The share of Te replaced by Se needed for a set lattice parameter a of GaTe (single layer)

For GaTe (single layer), find the share of Te replaced by Se that gives a lattice parameter a of 3.998 Å, within 0.020 Å. Method PBEsol, program VASP 6.6.1. Settings other than 0, 25, 50, 75 and 100 % cannot be run.

The first setting, 100 %, gives 3.744 Å.

Value too low at the extreme setting of the first run. That leaves settings on one side only. Next: 50 %, giving 3.909 Å.

A straight line through the last two runs reaches the target near 23 %. The nearest available setting is 25 %, which gives 3.985 Å.

This lies within tolerance. No further runs are needed.

The runs described above are listed below in the order they were made.

```
share replaced (%)	a (Å)
100	3.744
50	3.909
25	3.985
```